For ZrHfTi2O8 (C222), the question is which biaxial strain in the (001) plane gives a volume per atom of 13.12 Å³, to within 0.02 Å³. It is answered with PET-OMat-S calculations in UPET 0.3.1. The choice of setting is confined to -1.5, -0.75, 0, +0.75 and +1.5 %.

A first run at 0 % yields 13.04 Å³. Current value: too low. As stretching a crystal usually gives it more volume, the search turns to +1.5 %, which returns 13.20 Å³. By a linear estimate the target lies at about +0.75 %. The nearest setting is +0.75 %, and it returns 13.12 Å³. That meets the target of 13.12 Å³ within the tolerance, and the search stops after three runs.

The table below gives every run, in chronological order.

```
strain (%)  volume per atom (Å³)
0                          13.04
1.5                        13.20
0.75                       13.12
```